### Screening of crystals that contain tin for a target minimum direct gap

The task is to find which of 11 crystals that contain tin has a minimum direct gap of 0.867 eV, within 0.200 eV. Single-candidate runs with HSE06@PBE in GPAW are used. Lattice parameters and atomic positions come from an earlier relaxation with PBE. For all candidates the mean atomic mass is available in advance, as listed below.

```
candidate	structure	mean atomic mass (u)
SrSn2PbO6	P4mm	62.8
Mg2SiSnN4	I-4	31.4
SrAl2SnO6	R32	35.6
SnC2O6	C222	26.5
CaSnB2O6	R-3	27.6
RbTlSnF6	P3m1	58.1
Cs2Sn2I3Br3	Pmmm	112.4
Si3Sn	P3	50.7
ZnSnCl6	R-3	49.6
MgSnO3	cubic perovskite	38.2
MgSn5O6	Cm	59.5
```

Earlier results for crystals that contain tin show that those with a higher mean atomic mass mostly have a smaller minimum direct gap. This guides the choice of candidates. SrSn2PbO6 is taken first. Result: 3.400 eV. The result is too high. Cs2Sn2I3Br3, with a higher mean atomic mass of 112.4 u, follows and gives 0.921 eV. This is within the tolerance of the target, so this crystal is the one sought.